Finding the thickness of a film with (110) faces that gives GaP (zinc blende) a chosen band gap

The aim is to find the thickness of a film with (110) faces at which GaP (zinc blende) has a band gap of 0.982 eV, to within 0.004 eV. Each trial setting is calculated with PBEsol using VASP. Runs are available at 3.8, 7.7, 11.5 and 15.4 Å and at no other settings.

A first calculation at 3.8 Å returns 1.753 eV. With the first run at a limit of the range and its value too high, the remaining choices all lie on one side. The run at 7.7 Å yields 1.111 eV. The last step did not go far enough, although its direction was right. A run further along, at 11.5 Å, yields 0.996 eV. Since the last step helped but did not go far enough, we move on in the same direction to 15.4 Å. The result is 0.985 eV. That is within the tolerance, and the search stops here, after four runs in total.